## Strain along [1-100] under uniaxial stress as a control on the mean nearest-neighbour distance of GaN (wurtzite)

This search looks for the strain along [1-100] under uniaxial stress that brings the mean nearest-neighbour distance of GaN (wurtzite) to 1.981 Å within 0.001 Å. All runs use optB88-vdW in SIESTA. Runs are possible at -2.4, -1.2, 0, +1.2 and +2.4 % only, so the answer has to be one of these settings.

With the setting at 0 %, the first result is 1.974 Å.

With the value too low, the choice of the next setting follows from the fact that stretching a crystal usually moves its atoms apart. It is +2.4 %, with a result of 1.981 Å. Here the target of 1.981 Å is met within the tolerance, after two runs in total.